A crystal with a target band gap among crystals that contain magnesium

Here 12 crystals that contain magnesium are screened for a band gap of 4.0 eV, within 0.1 eV. The band gap of each candidate is computed separately with revPBE+D3 in SIESTA.

Earlier calculations give the formation energy of every candidate. These values are collected in the table below.

\begin{tabular}{lr}
\hline
candidate & formation energy (eV/atom) \\
\hline
Mg6ZnCdS8 (Cmmm) & -1.4157 \\
Mg6ZnCdO8 (Cmmm) & -2.3329 \\
MgZnSi2O6 (R3) & -2.3623 \\
MgSiO3 (R32) & -2.6266 \\
MgZn2Te2Se (P3m1) & -0.5585 \\
Mg6Te2SeS3 (P31m) & -1.2829 \\
Mg3Cd4HgSe8 (Pm) & -0.8078 \\
MgHg2Te2Se (P3m1) & -0.3943 \\
Mg2CdHgI8 (Pm) & -1.0755 \\
MgCd2Te2Se (P3m1) & -0.5925 \\
MgHgI4 (P2\_1/m) & -1.0132 \\
MgCdI4 (P2\_1/m) & -1.1381 \\
\hline
\end{tabular}

Within crystals that contain magnesium, earlier results show a trend. Those whose formation energy is higher mostly have a band gap that is smaller. This trend guides which candidate is taken next.

Beginning with Mg6Te2SeS3, the calculated band gap is 2.3 eV.

Being below the target, this calls for a candidate with a lower formation energy. Mg6ZnCdO8, at -2.3329 eV/atom, gives 1.9 eV.

The result for Mg6ZnCdO8 runs against the expected trend. Thus the formation energy is not the only factor. Since the result is too low, MgSiO3 is chosen next for its lower formation energy of -2.6266 eV/atom. It yields 4.8 eV.

Line through the last two results: formation energy ≈ -2.5456 eV/atom. Nearest candidate left is MgZnSi2O6 at -2.3623 eV/atom. It gives 4.0 eV.

After four runs, MgZnSi2O6 is found to meet the target, with 4.0 eV.